Screening films with (10-10) faces by surface energy

Using r2SCAN in VASP, we searched among 15 films with (10-10) faces for one whose surface energy is 1.47 J/m², allowing a deviation of 0.10 J/m², and calculated the candidates one by one. Previous calculations provide the mean nearest-neighbour distance for all candidates, which are summarised in the table that follows.

| candidate | crystal structure | film | mean nearest-neighbour distance (Å) |
|---|---|---|---|
| Cu3AuSn4(10-10) | P-3m1 | 10.8 Å | 2.5897 |
| MgZn3Cd2S6(10-10) | P31m | 17.6 Å | 2.3570 |
| HfN(10-10) | NiAs type | 8.1 Å | 2.2057 |
| YMgTl(10-10) | P-62m | 6.5 Å | 2.9573 |
| Mg3Zn2CdTe6(10-10) | P31m | 6.7 Å | 2.6580 |
| MgAl2AgAu2(10-10) | P-3m1 | 7.8 Å | 2.6109 |
| HfReSi(10-10) | P-62m | 12.0 Å | 2.5583 |
| WB2(10-10) | P6_3/mmc | 7.6 Å | 1.8899 |
| BP(10-10) | wurtzite | 16.5 Å | 1.9287 |
| Na3P(10-10) | P6_3/mmc | 17.1 Å | 2.7768 |
| Pb(10-10) | hcp | 14.9 Å | 3.3590 |
| AlN(10-10) | P6_3/mmc | 8.6 Å | 1.8779 |
| CsICl2(10-10) | R-3m | 5.4 Å | 2.8008 |
| InN(10-10) | wurtzite | 9.3 Å | 2.0988 |
| MgO(10-10) | wurtzite | 5.7 Å | 1.8910 |

Since earlier work on films with (10-10) faces found that a larger mean nearest-neighbour distance usually accompanies a lower surface energy, the candidates were chosen with this in mind. The search opened with MgAl2AgAu2(10-10), which gave 1.07 J/m². That was lower than wanted, so the search continued with MgZn3Cd2S6(10-10), which has a smaller mean nearest-neighbour distance at 2.3570 Å. Its result was 0.41 J/m². The calculation for MgZn3Cd2S6(10-10) did not follow the rule of thumb and led away from the target, so the mean nearest-neighbour distance cannot be the whole story. We pressed on with the remaining candidates. Since the value lay below the target, the next candidate was AlN(10-10), which has a smaller mean nearest-neighbour distance of 1.8779 Å, and its calculation returned 2.08 J/m². Following a straight line through the previous two results, we looked for a mean nearest-neighbour distance near 2.0529 Å. The best match left was InN(10-10), with 2.0988 Å, and it gave 1.42 J/m². This brought the search to an end after four runs: InN(10-10) gives 1.42 J/m², as close to 1.47 J/m² as required.